We search 11 crystals that contain scandium for a mean nearest-neighbour distance of 2.67 Å, within 0.02 Å. Each candidate is calculated in turn with PBEsol in VASP. The mean atomic mass of each candidate is already known. It is listed below.

```
candidate   structure  mean atomic mass (u)
Sc2AlGa2N5       R-3m                 32.64
ScAlO3            R-3                 23.99
CaSc2ZrO6       I-42m                 31.72
Sc5GaN6        P4/mmm                 31.55
ScGa2N3         I-4m2                 37.74
ScMn2S3          Immm                 41.84
ScCuSi2O6        C2/c                 26.07
MgSc4NiO8       F-43m                 27.92
Sc3AlIn2N6       Pmm2                 39.63
Sc2PCl3        P4/mmm                 37.87
ScRu2        P6_3/mmc                 82.37
```

The choice is guided by earlier results for crystals that contain scandium. In these, the mean nearest-neighbour distance is mostly larger where the mean atomic mass is higher. First candidate: Sc2PCl3. Result: 2.51 Å. The result falls short of the target. We move to ScMn2S3, with a higher mean atomic mass of 41.84 u, and get 2.53 Å. Too low. Next is ScRu2, whose mean atomic mass is higher at 82.37 u. The result is 2.66 Å. The result for ScRu2, 2.66 Å, lies within tolerance of the target. The search ends here.